# Finding the biaxial strain in its plane that gives TaNbPdS6 (single layer) a chosen work function

Let's find the biaxial strain in its plane at which the work function of TaNbPdS6 (single layer) hits 5.56 eV, within 0.01 eV. We use VASP with PBE for each run. The geometry of each crystal comes from an earlier relaxation with PBEsol. The settings we can run are 0, +1, +2 and +3 %, and those are the only ones available to us.

First we try 0 %. The result is 5.49 eV. Since the first run sat at one end of the range and its value was already too low, there is only one direction left to go. So we move to +1 %, which gives 5.52 eV. Putting a straight line through the last two results puts the target at roughly +2.3 %. The closest setting is +2 %, and there we get 5.56 eV. This is close enough to 5.56 eV, and we can stop after three runs.